Calculations in UPET with PET-OMAD-S are used here. They should find the share of Zr replaced by Ti at which ZrHfCN (P3m1) reaches a lattice parameter a of 3.11 Å, within 0.01 Å. The choice of settings is fixed. Calculations can be done at 0, 33.3, 66.7 and 100 %, and at no other values.

The first run, at 33.3 %, gives 3.15 Å. Too high, then. With one run, the direction is not yet clear. We try 100 % next and get 3.08 Å. By a straight line through the last two points, the target lies at about 71 %. The run at 66.7 %, the nearest setting, gives 3.11 Å. This is within the tolerance. The search ends.